Search among films with (100) faces for a target electron affinity

The aim was to find which of 8 films with (100) faces had an electron affinity of 2.783 eV, within 0.100 eV. The electron affinity was calculated for one candidate at a time with HISS in the unnamed code. Relaxed structures were taken from prior r2SCAN calculations.

Values of the band gap were available from earlier calculations for all candidates. They are collected in the table below.

```
candidate	crystal structure	film	band gap (eV)
BaSrCa2Sb2O(100)	I4mm	9.6 Å	0.7
CaPdBN(100)	P4/nmm	9.3 Å	0.3
V2O5(100)	Pmmn	5.3 Å	4.7
RhP2(100)	P2_1/c	10.6 Å	0.4
Ag2S3(100)	Fdd2	9.0 Å	2.0
MgNb2S4(100)	Pnnm	5.7 Å	0.8
FeAsSe(100)	P2_1/c	10.7 Å	1.4
Mg4NiO5(100)	C2/m	12.8 Å	1.0
```

Earlier results for films with (100) faces showed that those with a larger band gap mostly had a larger electron affinity. This guided the choice of candidates.

The first calculation, for RhP2(100), gave an electron affinity of 5.378 eV. Since the value was too high, CaPdBN(100) was calculated next, as its band gap of 0.3 eV was smaller. The result was 2.800 eV. This was the crystal that had been looked for, and the search ended after two runs.